Using PET-OMat-S+D3(BJ) in UPET 0.3.1, we calculate the surface energy of 13 films that contain indium, one at a time, until we find one at 0.9 J/m² within 0.1 J/m².

For each candidate, the mean nearest-neighbour distance is already known from earlier calculations. The values are collected in the following table.

```
candidate          crystal structure    film  mean nearest-neighbour distance (Å)
Lu2In3N5(001)                   Immm   8.3 Å                               2.2911
Sc3InN4(010)                    C2/m   6.5 Å                               2.0919
In3BiS6(010)                  P2_1/m   3.9 Å                               2.4739
AlInSe3(10-10)                   R32   7.8 Å                               2.4554
Sc3In2N5(100)                   C2/m   9.3 Å                               2.1062
GaInAsP(010)                      Cm  10.3 Å                               2.4409
In4AsP2N(11-20)                  R3m   8.2 Å                               2.4025
Al3In2AsP4(11-20)                R3m   8.0 Å                               2.3871
ScInN2(100)                     C2/m   9.7 Å                               2.1902
InCuSe2(110)                   I-42d   6.2 Å                               2.4219
AlInAsP(010)                      Pm   6.1 Å                               2.4314
ScIn2N3(100)                  Cmc2_1  16.0 Å                               2.1050
GaInBiAs(11-20)                  R3m   8.9 Å                               2.5851
```

We can use what earlier results tell us about films that contain indium. In these, the ones with a larger mean nearest-neighbour distance mostly have a lower surface energy, and this steers the search.

The search opens with Sc3InN4(010), whose calculated surface energy is 2.7 J/m².

We are too high, which points to a crystal with a larger mean nearest-neighbour distance. With 2.3871 Å, Al3In2AsP4(11-20) fits, and it gives 0.9 J/m².

So this crystal is the one we were searching for, and we can stop here.